Finding the biaxial strain in the (001) plane that gives Ni2Ir2SiGe3 (Pm) the right volume per atom

At what biaxial strain in the (001) plane does Ni2Ir2SiGe3 (Pm) arrive at a volume per atom of 14.184 Å³, give or take 0.020 Å³? The search below answers this with PET-OMAD-S calculations in UPET. Runs are available at 0, +1, +2 and +3 % and at no other settings.

A first calculation at 0 % yields 13.910 Å³. It is known that stretching a crystal usually gives it more volume. Since the value found so far is too low, the search shifts accordingly to +2 %, where the result is 14.136 Å³. Heading the right way but not yet far enough, the search pushes on to +3 %, where the result is 14.249 Å³. Settings +2 % and +3 % sit next to each other in the available range, and the target of 14.184 Å³ falls between their results. Neither is close enough to count, however. The best that can be offered is +2 %, which gives 14.136 Å³, together with a linear estimate of about +2.4 % for where the target would be reached.